## Biaxial strain in the (0001) plane needed for a target static permittivity in Li3N (P6/mmm)

At which biaxial strain in the (0001) plane does the static permittivity of Li3N (P6/mmm) reach 10.5, within 0.1? Calculations with r2SCAN+D4 in the unnamed code answer this. The data set covers -2, -1, 0, +1 and +2 % and no other settings.

We start at -1 %. This gives 9.6.

The result is below the target. A second run at 0 % shows the direction. It gives 9.8.

This is closer, but not close enough. We go further, to +1 %. The result is 10.1.

Drawing a straight line through the last two results puts the target near +2.3 %. The closest setting we can use is +2 %. The result is 10.5.

The target is met within the tolerance. The search ends after four runs.